Search over share of Ge replaced by Sn for a chosen ionisation energy in GeC (single layer)

Search over the share of Ge replaced by Sn for GeC (single layer), target ionisation energy 4.922 eV, tolerance 0.020 eV. Method SCAN, program VASP. The structures used here were first relaxed with PBEsol. The calculations can be done at 0, 25, 50, 75 and 100 % and at no other settings.

The first calculation, at 50 %, yields 4.844 eV. Too low. One run does not show which way to go, so a second run at 100 %: 4.711 eV. A linear estimate gives about 21 %. Run at 25 %, nearest possible: 4.929 eV. The target was 4.922 eV, and this result is within tolerance. Done.